### Locating a crystal with a set shear modulus among crystals of three elements

Sought: one of 10 crystals of three elements with a shear modulus of 105.55 GPa, within 3.00 GPa. Candidates are calculated one at a time with PET-OMat-S in UPET 0.3.1.

Earlier calculations provide the mean nearest-neighbour distance listed below for each candidate.

\begin{tabular}{lrr}
\hline
candidate & structure & mean nearest-neighbour distance (Å) \\
\hline
YSc2N3 & C2/c & 2.27 \\
Ta2Si3C5 & R3m & 1.96 \\
MgBe3Te4 & P-43m & 2.53 \\
W2MoO9 & Cmmm & 1.92 \\
FeCoPd2 & Cmmm & 2.67 \\
CsRbAu2 & P4/mmm & 3.68 \\
SiGePb & C2/m & 2.53 \\
Co4Ni3Cu & P-4m2 & 2.46 \\
Ti2Al3Co3 & P-4m2 & 2.62 \\
Pd3Pt5Se8 & P1 & 2.46 \\
\hline
\end{tabular}

Earlier results for crystals of three elements show that a larger mean nearest-neighbour distance mostly goes with a lower shear modulus. This guides the choice of candidates.

For Pd3Pt5Se8, the first candidate, the shear modulus is 29.39 GPa.

The result lies below the target, so W2MoO9 is tried next, as its mean nearest-neighbour distance is smaller (1.92 Å). It gives 107.46 GPa.

This is within the tolerance, and the search stops at this crystal after two runs.